Search for a given density of states near the Fermi level among crystals that contain tantalum

The search looked for a density of states near the Fermi level of 0.709 states/eV per atom, within 0.020 states/eV per atom, among 10 crystals that contain tantalum. Each candidate was calculated in turn in VASP at the PBEsol level. Earlier calculations had given the mean nearest-neighbour distance for each candidate, listed in the table below.

```json
[
  {"candidate": "TiTa2C3", "structure": "P-3m1", "mean nearest-neighbour distance (Å)": 2.19},
  {"candidate": "Ta2V2WC5", "structure": "R-3m", "mean nearest-neighbour distance (Å)": 2.14},
  {"candidate": "Ta2NbVC3", "structure": "R3m", "mean nearest-neighbour distance (Å)": 2.14},
  {"candidate": "TaAlCu2", "structure": "P4mm", "mean nearest-neighbour distance (Å)": 2.55},
  {"candidate": "TiTaGe2", "structure": "Pmmm", "mean nearest-neighbour distance (Å)": 2.76},
  {"candidate": "TaSi", "structure": "Pnma", "mean nearest-neighbour distance (Å)": 2.50},
  {"candidate": "TaPd3", "structure": "Cu3Au type", "mean nearest-neighbour distance (Å)": 2.77},
  {"candidate": "Ta2C", "structure": "CdI2 type", "mean nearest-neighbour distance (Å)": 2.18},
  {"candidate": "TiTaGe2O6", "structure": "Fm-3m", "mean nearest-neighbour distance (Å)": 2.11},
  {"candidate": "TiTaNb2Ru4", "structure": "Amm2", "mean nearest-neighbour distance (Å)": 2.66}
]
```

The search was guided by a trend seen earlier for crystals that contain tantalum: where the mean nearest-neighbour distance was larger, the density of states near the Fermi level was mostly higher as well.

First, TiTa2C3 was taken, giving a density of states near the Fermi level of 0.314 states/eV per atom. To raise the value, TaSi was calculated next, its mean nearest-neighbour distance being 2.50 Å and thus larger. The result was 0.527 states/eV per atom. The straight line through the last two points reached the target at a mean nearest-neighbour distance near 2.76 Å. The next candidate was therefore TiTaGe2, whose mean nearest-neighbour distance is 2.76 Å. It gave 0.706 states/eV per atom. With this result the crystal sought was found, and no further candidates were calculated.